The aim was to find which of 14 crystals of three elements had a minimum direct gap of 1.57 eV, within 0.04 eV. The minimum direct gap was calculated with PBEsol in GPAW for one candidate at a time. These calculations were performed on structures relaxed in advance with rev-vdW-DF2. The table below gives the known mean atomic mass of each candidate.

<table>
<tr><th>candidate</th><th>mean atomic mass (u)</th></tr>
<tr><td>GePbO2 (P4/nmm)</td><td>77.96</td></tr>
<tr><td>GaSBr (Pmmn)</td><td>60.56</td></tr>
<tr><td>Lu2Ge2O5 (P-3m1)</td><td>63.91</td></tr>
<tr><td>GaInO2 (Pna2_1)</td><td>54.14</td></tr>
<tr><td>WTeS (Pm)</td><td>114.50</td></tr>
<tr><td>MgSn2O3 (P4/nmm)</td><td>51.62</td></tr>
<tr><td>Pb4Se3S (Pmm2)</td><td>137.22</td></tr>
<tr><td>MoTeS (Pm)</td><td>85.20</td></tr>
<tr><td>Mo2Te3Se (P3m1)</td><td>108.95</td></tr>
<tr><td>ZnSn3O4 (Cm)</td><td>60.69</td></tr>
<tr><td>GeBi4Te7 (P-3m1)</td><td>150.15</td></tr>
<tr><td>SnPbO3 (P4mm)</td><td>74.78</td></tr>
<tr><td>WMoTe4 (Pmma)</td><td>131.70</td></tr>
<tr><td>CdSn3O4 (P4mm)</td><td>66.57</td></tr>
</table>

Earlier results for crystals of three elements showed that those with a higher mean atomic mass mostly had a smaller minimum direct gap, and this guided the choice of candidates. The first candidate was WMoTe4, whose minimum direct gap came out as 0.79 eV. Being too low, the result led to the choice of GePbO2, a crystal with a lower mean atomic mass of 77.96 u, which yielded 1.47 eV. A straight line through the last two results put the target at a mean atomic mass of about 70.06 u. Of the candidates left, CdSn3O4 came nearest, at 66.57 u, and it gave 1.22 eV. The value for CdSn3O4 departed from the target rather than approaching it, indicating that factors other than the mean atomic mass were involved. To raise the result, a candidate with a lower mean atomic mass was selected, namely MgSn2O3 (51.62 u). It gave 1.58 eV. With this result the search was complete, as the crystal met the target.